Among 9 crystals of space group R3c, we looked for a crystal whose minimum direct gap came to 5.0 eV, to within 0.2 eV, running G0W0@PBE in VASP for one candidate at a time. The geometries came from an earlier relaxation with PBEsol. What we knew going in was the mean atomic mass of each candidate, shown below.

```
candidate  mean atomic mass (u)
CdTiO3                     41.7
NaNbS3                     42.4
ScInO3                     41.6
ScGaO3                     32.5
MgPbO3                     55.9
MgSnO3                     38.2
TiZnO3                     32.2
ScAlO3                     24.0
LiNbO3                     29.6
```

For crystals of space group R3c, earlier results suggested that when the mean atomic mass was higher, the minimum direct gap was mostly smaller. That steered the choice.

1. The search began with TiZnO3, at 4.7 eV.
2. That was too low, so the next crystal had a lower mean atomic mass. It was LiNbO3, with 29.6 u, and it gave 5.0 eV.

This was the crystal we wanted, so we stopped there.